We look for a minimum direct gap of 0.986 eV, within 0.020 eV, among 14 crystals that contain tungsten. The candidates are calculated one after the other with PBE+D3(BJ), run in VASP.

Earlier calculations give the volume per atom of each candidate. The table below lists these values.

```
candidate	structure	volume per atom (Å³)
W2Se3S	P2_1/m	19.304
W2Mo2Se3S5	Pm	18.349
WMo3Se8	Pmm2	19.772
W3MoSe5S3	Cm	18.909
W4TeSe7	Pm	20.446
W2Se3S	C2/m	19.260
WMoSe4	Cc	19.796
W2Se3S	Pmn2_1	19.266
WMoTeSe3	Imm2	20.934
WMo4S10	Cm	17.212
WMo3S8	P-6m2	17.299
WS2	P6_3/mmc	17.412
WMoS4	P-6m2	17.341
WSeS	Pm	18.642
```

For crystals that contain tungsten, earlier results suggest a pattern. Where the volume per atom is larger, the minimum direct gap is mostly smaller. We let this guide the search.

Our first calculation is for WMo3S8. The minimum direct gap is 1.577 eV. We are above the target, so the next crystal should have a larger volume per atom. WMoSe4 fits, with 19.796 Å³, and gives 0.992 eV. This is within the tolerance of the target, so this crystal is the one we were looking for.